Task: among 13 films that contain hydrogen, find one with an ionisation energy of 2.97 eV ± 0.20 eV. Each candidate is calculated separately with r2SCAN in VASP. Relaxation of the structures had been done earlier, with PBEsol.

Table: band gap of each candidate, from earlier calculations.

| candidate | crystal structure | film | band gap (eV) |
|---|---|---|---|
| Sr3H2F4(111) | – | 10 Å, H at the surface | 4.962 |
| AlHO2(001) | Pa-3 | 11.9 Å | 5.014 |
| Rb2CaH3Br(001) | – | 15 Å, Br at the surface | 4.093 |
| CaHF(110) | half-Heusler | 11.5 Å | 4.560 |
| CaH2(110) | fluorite | 22.8 Å | 0.748 |
| SiGe2H(001) | – | 10 Å, H-capped, H at the surface | 1.232 |
| YZrHCl(11-20) | R3m | 7.0 Å | 0.176 |
| Li3AgHN(001) | – | 10 Å, Ag at the surface | 1.423 |
| InHO2(100) | Pmn2_1 | 9.9 Å | 2.207 |
| Li3Al3H2F10(110) | – | 9 Å, H at the surface | 6.342 |
| LaH2F(11-20) | P6/mmm | 4.1 Å | 3.680 |
| AgHF2(11-20) | R-3m | 9.3 Å | 2.181 |
| Si3H(111) | – | 9 Å, H-capped, H at the surface | 1.339 |

Earlier results for films that contain hydrogen show that those with a larger band gap mostly have a higher ionisation energy. This guides the choice of candidates.

First run: AlHO2(001), giving 7.31 eV. Above the target. Next is YZrHCl(11-20), whose band gap is smaller at 0.176 eV, with a result of 2.88 eV. That is the crystal sought. Search complete after two runs.